This search determines the strain along [110] under uniaxial stress that brings the density of MoSi2 (I4/mmm) to 6.11 g/cm³ (tolerance 0.01 g/cm³). Each run is a PBE calculation in GPAW 26.7.0. Runs are available only at -0.8, 0, +0.8 and +1.6 %.

At 0 %, the starting point, the result is 6.19 g/cm³.

The last result is too high. Given that stretching a crystal usually lowers its density, the search continues with +0.8 %. The result there is 6.15 g/cm³.

The last two results, joined by a straight line, point to about +1.60 %. We run the nearest available setting, +1.6 %, and obtain 6.11 g/cm³.

The result matches the target of 6.11 g/cm³ within the tolerance, so the search stops after three runs.